PBEsol calculations in VASP are used to find at which biaxial strain in the (001) plane the density of BaMoP2O8 (C2/m) equals 4.149 g/cm³, within 0.007 g/cm³. Calculations can be carried out only at the following settings: -1, 0, +1 and +2 %.

Starting at 0 %, the result is 4.103 g/cm³. It is known that stretching a crystal usually lowers its density. With the current value too low, the search moves to -1 %, and the run returns 4.151 g/cm³.

This is within the tolerance of the target, and the search ends. Between the runs, interpolation puts the point of exactly 4.149 g/cm³ at about -0.96 %.